### Share of Zn replaced by Cd required for a given transverse speed of sound of Mg3Zn5S8 (Pm)

This search looks for the share of Zn replaced by Cd that gives Mg3Zn5S8 (Pm) a transverse speed of sound of 2.22 km/s, allowing 0.03 km/s. All runs are done in UPET 0.3.1 with PET-OMAD-S+D3(BJ). The settings at which a run can be performed are 20, 60, 80 and 100 %, and no intermediate values are available.

Starting point: 20 %, with a result of 2.47 km/s. The first run used the outermost setting and gave a value that is too high. Only settings on one side remain, so the next run uses 80 %. It gives 2.07 km/s. A straight line through the two latest results gives about 57 %. The nearest setting that can be used is 60 %. It gives 2.21 km/s. The result matches 2.22 km/s within the tolerance. The search ends here.